Let's find, for Si3Ge5 (P3m1), the pressure at which the lattice parameter c is 13.06 Å, allowing 0.01 Å either way. The calculations are done with PBE in GPAW 26.7.0. Our options for the calculation are 0, 0.5, 1, 1.5 and 2 GPa. Any answer has to be one of these.

First we try 0 GPa, which gives 13.09 Å. Here is the reasoning. The value is too high, and pressure usually shortens the lattice parameters. Following that, we pick 1 GPa and get 13.03 Å.

A linear estimate from the last two runs points to about 0.50 GPa. Taking the nearest available setting, 0.5 GPa, we get 13.06 Å. Here the result is inside the tolerance, and the search is done after three runs.